Calculations with SevenNet-l3i5 in SevenNet determine the longitudinal speed of sound of 12 crystals of space group P3m1, one at a time, until one comes to 6.8 km/s, within 0.2 km/s. The table lists the mean nearest-neighbour distance of each candidate from earlier calculations.

\begin{tabular}{lr}
\hline
candidate & mean nearest-neighbour distance (Å) \\
\hline
MgSnN2 & 2.07 \\
HfTi4CrN6 & 2.12 \\
MgSnP2 & 2.52 \\
CoNiCuIr & 2.48 \\
Zn3TeSeS & 2.47 \\
Mg2SeS & 2.51 \\
MgZnCdTe3 & 2.76 \\
TaMoAsC & 2.31 \\
MgSiN2 & 1.79 \\
ZnHgO2 & 2.06 \\
MgGeN2 & 1.89 \\
TiV4CN4 & 2.05 \\
\hline
\end{tabular}

Among crystals of space group P3m1, a larger mean nearest-neighbour distance has mostly gone with a lower longitudinal speed of sound in earlier results. The search uses this to pick the next candidate.

MgSiN2 comes first and gives a longitudinal speed of sound of 9.2 km/s. The result exceeds the target. HfTi4CrN6, whose mean nearest-neighbour distance is larger at 2.12 Å, follows and gives 6.9 km/s. This crystal satisfies the target, and no further candidates are needed.